Which of these 9 crystals that contain bismuth has a band gap of 0.57 eV, to within 0.03 eV? We find out by calculating candidates one after another with r2SCAN+D4 in the unnamed code. We already have the mean atomic mass for all candidates, as shown in the table.

| candidate | structure | mean atomic mass (u) |
|---|---|---|
| Bi4Se5S | Pm | 126.3 |
| AgBiS2 | R-3m | 95.2 |
| Bi3SbTe3Se3 | R3m | 136.8 |
| KBiO2 | P4mm | 70.0 |
| Bi8Te3SeO8 | C2/m | 113.1 |
| BiSbTe3 | R3m | 142.7 |
| Bi4SeS5 | Pm | 107.5 |
| BiSbP2O8 | Pm | 43.4 |
| AgBiSeS | P2/m | 107.0 |

Earlier results for crystals that contain bismuth show that a higher mean atomic mass mostly goes with a smaller band gap. We use that to guide the choice. Our first run is on KBiO2, which gives 1.32 eV. That is too high, so we move to a crystal with a higher mean atomic mass: AgBiS2, at 95.2 u. It gives 0.77 eV. A linear estimate from the last two points lands at about 104.4 u for mean atomic mass. The closest remaining candidate is AgBiSeS (107.0 u), which gives 0.57 eV. This crystal fits the requirement, which wraps up the search after three runs.